The task was to find which of 9 crystals that contain zirconium had a density of states at the Fermi level of 0.629 states/eV per atom, within 0.010 states/eV per atom. The density of states at the Fermi level was calculated with r2SCAN in the unnamed code for one candidate at a time. The geometries came from an earlier relaxation with PBEsol.

The following table lists the mean atomic mass, already known for each candidate.

\begin{tabular}{lr}
\hline
candidate & mean atomic mass (u) \\
\hline
ZrCo2Si2 (I4/mmm) & 53.1 \\
EuZrC4 (C2/m) & 48.5 \\
CaZrSi2 (Amm2) & 46.9 \\
CaZrC4 (P-1) & 29.9 \\
ZrTi2Co2 (I4/mmm) & 61.0 \\
ZrCo2Pt2 (I4/mmm) & 119.8 \\
ZrTaSi2 (R-3m) & 82.1 \\
ZrCo2Sn2 (I4/mmm) & 89.3 \\
SrZrSi2 (Amm2) & 58.8 \\
\hline
\end{tabular}

Earlier results for crystals that contain zirconium showed that those with a higher mean atomic mass mostly had a higher density of states at the Fermi level, and this guided the choice of candidates.

The calculation for the first candidate, CaZrC4, gave 0.224 states/eV per atom. Since the value was too low, the next candidate had a higher mean atomic mass. This was ZrTaSi2, with a mean atomic mass of 82.1 u, and it gave 0.551 states/eV per atom. The last two results, joined by a straight line, suggested a mean atomic mass of about 94.6 u. The next run was therefore for ZrCo2Sn2, at 89.3 u, and gave 0.628 states/eV per atom. This crystal met the requirement, and no further candidates were checked.